**Searching among point defects in crystals that contain cobalt for a crystal with a chosen maximum atomic orbital moment**

Using VASP with PBEsol+SOC, the workflow calculates the maximum atomic orbital moment of 9 point defects in crystals that contain cobalt one by one until it finds a value of 0.080 μB, within 0.004 μB. A prior relaxation with r2SCAN provided the crystal structures on which these calculations are based. Earlier calculations already provide the maximum atomic spin moment for every candidate, and these values are collected in the following table.

```
candidate  crystal structure                               defect  max. spin moment of an atom (μB)
Fe3Co5Pd2               P3m1                             16.7% Al                               2.7
CoPdO2                  R-3m  Co-on-Pd antisite, cell of 28 atoms                               1.6
BaCo2Ge2              I4/mmm                               25% Zn                               0.6
Co3W                P6_3/mmc           Nb-doped, cell of 24 atoms                               0.4
CoPtO2                  R-3m                               25% Ni                               0.9
La2MgCoO6                R-3           Rh-doped, cell of 40 atoms                               0.7
Co3Si               P6_3/mmc           Ga-doped, cell of 24 atoms                               1.1
Co                       fcc           Sb-doped, cell of 27 atoms                               1.7
CoSi                   P2_13           Au-doped, cell of 32 atoms                               0.1
```

Among point defects in crystals that contain cobalt, earlier results show that those with a larger maximum atomic spin moment mostly have a larger maximum atomic orbital moment. This guides the choice of the next candidate.

1. The first calculation, for Au-doped CoSi, yields 0.003 μB.
2. With the last result too low, Ga-doped Co3Si is chosen next for its larger maximum atomic spin moment of 1.1 μB. Its calculation gives 0.048 μB.
3. Following a straight line through the previous two results, the target should lie at a maximum atomic spin moment near 1.8 μB. Of the crystals not yet calculated, Sb-doped Co (1.7 μB) is closest, giving 0.078 μB.

Since the result lies within the tolerance around the target of 0.080 μB, this crystal is the one sought, and the search is complete.